### Going through crystals that contain indium for one with the wanted maximum zone-centre phonon frequency without LO shift

Goal: find which of 11 crystals that contain indium has a maximum zone-centre phonon frequency without LO shift of 291.31 cm⁻¹, within 20.00 cm⁻¹. We calculate the maximum zone-centre phonon frequency without LO shift one candidate at a time with vdW-DF-cx in SIESTA. The mean atomic mass of each candidate is already known:

| candidate | structure | mean atomic mass (u) |
|---|---|---|
| InS | P6_3/mmc | 73.4 |
| AlIn2P3 | P-3m1 | 58.3 |
| AlIn2N3 | P-3m1 | 49.8 |
| GaInSe2 | P6_3mc | 85.6 |
| BaIn | CsCl type | 126.1 |
| AlInPCl | R3m | 52.1 |
| In2SbAs | P-4m2 | 106.6 |
| AlInSbAs | Pmm2 | 84.6 |
| GaInS2 | P6_3mc | 62.2 |
| In2O | Pn-3m | 81.9 |
| InBSbN | P-6m2 | 65.3 |

Among crystals that contain indium, a higher mean atomic mass mostly goes with a lower maximum zone-centre phonon frequency without LO shift in earlier results. We use that to guide the choice.

1. The first run is BaIn, giving 96.72 cm⁻¹.
2. That falls short. Trying a lower mean atomic mass with In2SbAs (106.6 u) gives 200.25 cm⁻¹.
3. A straight line through the last two results puts the target at a mean atomic mass of about 89.4 u. Of those left, GaInSe2 (85.6 u) is closest, and it gives 267.93 cm⁻¹.
4. Drawing a straight line through the two latest points suggests a mean atomic mass near 78.3 u. So next is In2O (81.9 u): 295.62 cm⁻¹.

This is the crystal we were looking for, found after four runs.